This section searches 12 crystals of space group I4/mmm for a minimum direct gap of 7.53 eV within 0.20 eV. Each candidate is calculated in turn with GLLB-SC in GPAW. The crystal structures come from an earlier relaxation with PBE. We start from the known mean atomic mass of the candidates, listed below.

| candidate | mean atomic mass (u) |
|---|---|
| Ta2O5 | 63 |
| Cd3Br4F2 | 77 |
| Ba2HfO4 | 74 |
| Mg2SiO4 | 20 |
| Sc2AlN3 | 26 |
| Pb3SeS2 | 127 |
| Cd2PbF6 | 61 |
| Zr2HfO6 | 51 |
| Cs2InCuBr6 | 92 |
| LiCuO | 29 |
| Ba2PbO4 | 78 |
| Bi2SeO2 | 106 |

The choice follows a trend from earlier results for crystals of space group I4/mmm: where the mean atomic mass is higher, the minimum direct gap is mostly smaller. For the first candidate, Cs2InCuBr6, the calculation yields 2.15 eV. The value falls short of the target, so we move to Mg2SiO4, whose mean atomic mass of 20 u is lower. It gives 7.61 eV. The result matches the target within the tolerance, which identifies this crystal as the one sought.